The task is to find the biaxial strain in the (001) plane at which Al3InP4 (P-43m) has a volume per atom of 21.697 Å³, to within 0.010 Å³, using calculations with PBEsol in GPAW 26.7.0. Keep in mind that runs are available only at -0.5, 0, +0.5 and +1 %, so the answer has to be one of these values.

As a starting point we take 0 %, and the result is 21.591 Å³. Our current result is too low, and we know that stretching a crystal usually gives it more volume. This tells us which side of the range to search, and the next run, with +0.5 %, gives 21.692 Å³. This meets the target of 21.697 Å³ within the tolerance, and the search is complete.